Runs with r2SCAN in the unnamed code are used to find the biaxial strain in the (0001) plane at which Zn (hcp) reaches a c-axis phonon-limited resistivity at 300 K of 9.3 μΩ cm. A deviation of up to 0.3 μΩ cm is accepted. The runs are limited to -1, 0, +1 and +2 %.

First run: at −1 %, the value is 14.7 μΩ cm.
The first run sat at the edge of the available settings. Its value came out too high. All remaining candidates lie on one side, and 0 % is next. It yields 13.1 μΩ cm.
A straight line through the last two runs reaches the target at about +2.4 %. The nearest available setting is +2 %. It gives 9.4 μΩ cm.
This is within the tolerance of the target, 9.3 μΩ cm. The search ends here, after three runs.